The target is a transverse speed of sound of 3.66 km/s for Si2N2O (Cmc2_1), with a tolerance of 0.10 km/s. The setting varied is the share of Si replaced by Ge. Each run uses MACE-MPA-0 in MACE 0.3.16. The set of possible settings was limited to 0, 25, 50, 75 and 100 %.

The first run, at 25 %, gives 4.99 km/s. The target is lower than this. A second point at 50 % is taken to find the direction. It returns 4.36 km/s.

A linear estimate from the last two points puts the target near 78 %. We run at 75 %, the closest setting available. The result is 3.91 km/s. Fitting a straight line to the last two runs points to about 89 %. We take 100 % as the nearest option. The result is 3.37 km/s. No setting meets the target of 3.66 km/s. The neighbouring settings 75 % and 100 % give results on either side of it, but neither lies within the tolerance. The closer of the two is 75 %, with 3.91 km/s. A straight line between the two results reaches the target at about 87 %.